Finding a given change in volume per atom among point defects in crystals that contain lanthanum

The aim is to identify, among 8 point defects in crystals that contain lanthanum, a crystal with a change in volume per atom of 10.12 % within 0.10 %, calculating the change in volume per atom of one candidate after another with PBE+D3(BJ) in VASP. The table below lists the distance to the site's neighbours for each candidate, taken from earlier calculations.

| candidate | crystal structure | defect | mean distance to neighbours (Å) |
|---|---|---|---|
| LaBr2 | P6_3/mmc | Sc-doped, cell of 24 atoms | 2.78 |
| Li3LaSeC | P3m1 | As-doped, cell of 24 atoms | 2.58 |
| La4Te3S3 | R3m | I-doped, cell of 30 atoms | 3.22 |
| LaB2C2 | P4/mbm | 25% P | 1.87 |
| LaAuGe | P6_3mc | 25% Al | 2.62 |
| LaIBr | P-6m2 | Ti-doped, cell of 24 atoms | 2.97 |
| LaCuBi2Se5 | P3m1 | Sb-doped, cell of 36 atoms | 3.00 |
| La4Se3S3 | Pmc2_1 | 8.33% Cl | 3.02 |

Among point defects in crystals that contain lanthanum, a larger distance to the site's neighbours has generally gone together with a smaller change in volume per atom in earlier results, which helps to decide which candidate to try. The first candidate is As-doped Li3LaSeC, with a calculated change in volume per atom of 0.26 %. To bring the result up, a crystal with a smaller distance to the site's neighbours is needed, and LaB2C2 with 25% P, with a distance to the site's neighbours of 1.87 Å, gives 10.09 %. The result lies within the allowed deviation from the target, and this crystal ends the search.